The question here is at which pressure the band gap of LiBr (wurtzite) reaches 5.08 eV, within 0.02 eV. We answer it with PBEsol calculations in VASP 6.6.1. Only a fixed set of settings is available for runs, namely 0, 1.5, 3 and 4.5 GPa.

Our first run is at 0 GPa, with a result of 4.82 eV. The first run already used the setting at one end of the range, and the result came out too low. That leaves only the settings on one side, so the next run uses 3 GPa, which gives 5.09 eV. This is close enough to 5.08 eV: 3 GPa gives 5.09 eV. That makes two runs altogether. For reference, interpolation between the runs gives about 2.89 GPa for exactly 5.08 eV.